At which pressure does the band gap of MgS (P6_3mc) reach 4.63 eV, within 0.02 eV? I answer this question with calculations using HSE06@PBE in GPAW. The geometries come from an earlier relaxation with PBEsol. The available data are limited to the settings 0, 1.5, 3, 4.5 and 6 GPa.

The first run, at 0 GPa, gives 4.49 eV. I began at one end of the range of settings, and the result there was too low. All remaining candidates lie on the opposite side, so the second run uses 3 GPa. It gives 4.74 eV. From the last two runs, a linear estimate puts the target at roughly 1.7 GPa. At 1.5 GPa, the nearest available setting, the result is 4.62 eV. The search ends at 1.5 GPa with 4.62 eV, within tolerance of the target, after three runs.

All of the runs discussed so far appear in the table that follows, in the order in which I performed them.

```
pressure (GPa)  band gap (eV)
0                        4.49
3                        4.74
1.5                      4.62
```